Finding the pressure at which ScB2 (P6/mmm) reaches a chosen lattice parameter a

Using VASP with r2SCAN, several runs were made to find the pressure at which ScB2 (P6/mmm) has a lattice parameter a of 3.12 Å, allowing a difference of 0.01 Å. Only a fixed set of settings is available for the runs, namely 0, 5, 10, 15 and 20 GPa.

At 15 GPa, the first calculation gives 3.08 Å. At this stage the value is too low. Since pressure usually shortens the lattice parameters, the search moved to 10 GPa, and the calculation there gave 3.10 Å. Drawing a straight line through the last two results puts the target at about 5.0 GPa. The closest available setting is 5 GPa, and there the value is 3.12 Å. This is within the tolerance of the target, so the search ends here.